This section looks for the biaxial strain in its plane at which the maximum zone-centre phonon frequency without LO shift of In2SeS (single layer) comes to 263 cm⁻¹ (to within 2 cm⁻¹). The calculations use PBEsol in GPAW 26.7.0. Calculations can be run only at the following settings: -1.2, 0, +1.2 and +2.4 %.

The search starts at 0 %. The result there is 276 cm⁻¹. The result exceeds the target, but it does not tell us which way to go. A second run at +1.2 % gives 268 cm⁻¹. A linear estimate from the last two runs puts the target at roughly +1.9 %. We therefore run at +2.4 %, the closest available setting, and obtain 259 cm⁻¹. The target of 263 cm⁻¹ lies between the results for +1.2 % and +2.4 %, which are neighbouring settings, yet neither result falls within the tolerance. The closer of the two is +2.4 %, with 259 cm⁻¹. A straight line between the two results reaches the target at about +1.9 %.

The table below lists every run described above, in the order in which it was carried out.

```
strain (%),"max. phonon at Γ, no LO shift (cm⁻¹)"
0,276
1.2,268
2.4,259
```